Searching crystals of the CsCl type for a given density of states near the Fermi level

Which of 11 crystals of the CsCl type has a density of states near the Fermi level of 0.377 states/eV per atom, within 0.010 states/eV per atom? To answer this, the candidates are calculated one at a time with r2SCAN+D3(BJ) in GPAW 26.7.0. The following table collects known values. It lists the mean nearest-neighbour distance of each candidate, as found in earlier calculations.

```
candidate,mean nearest-neighbour distance (Å)
MgAg,2.8360
SrCd,3.4671
LiHg,2.8370
GaAg,2.8000
SrHg,3.4206
LiMg,2.9443
InAg,2.9722
MgAu,2.8154
MgCu,2.6795
LiIn,2.8893
HgI,3.4044
```

For crystals of the CsCl type, a larger mean nearest-neighbour distance mostly goes with a higher density of states near the Fermi level. The search uses this as a guide. The first calculation is for SrHg. Its density of states near the Fermi level is 0.611 states/eV per atom. The value is too high. So the search moves to a smaller mean nearest-neighbour distance. The next candidate is LiMg (2.9443 Å), which gives 0.381 states/eV per atom. This is the crystal that was looked for. The search ends here.